## Determination of the biaxial strain in the (001) plane at which CoSi2 (fluorite) attains a target Fermi velocity

The aim was to find the biaxial strain in the (001) plane for which the Fermi velocity of CoSi2 (fluorite) equals 7.41 ×10⁵ m/s to within 0.01 ×10⁵ m/s. To this end, PBEsol calculations were run with VASP. The accessible settings are restricted to -3, -2, -1 and 0 %, and no runs are possible at any other value.

At 0 %, a value of 7.52 ×10⁵ m/s was obtained in the first run. A value above the target was obtained in the first run, which used a setting at one end of the range. The search is therefore continued on the one remaining side, with -1 %. The result is 7.48 ×10⁵ m/s. Drawing a straight line through the last two points yields about -2.8 % for the target. The next run was therefore performed at -3 %, giving 7.26 ×10⁵ m/s. A straight line through the last two runs reaches the target at about -1.6 %. The nearest available setting, -2 %, was used next and gave 7.41 ×10⁵ m/s. This lies within the tolerance, and the search is ended.